Finding the pressure that gives AlB2N3 (Amm2) a target minimum direct gap

We look for the pressure at which AlB2N3 (Amm2) has a minimum direct gap of 3.08 eV, within 0.01 eV, and run rev-vdW-DF2 calculations in VASP to find it. For this question, the data set offers runs at 0, 1, 2 and 3 GPa and nowhere else.

At 0 GPa, the first calculation yields 2.99 eV. A value that is too low at the outermost setting leaves only one direction open. The search therefore tries 1 GPa next and obtains 3.08 eV. That matches the target of 3.08 eV within the tolerance, and the search ends after two runs.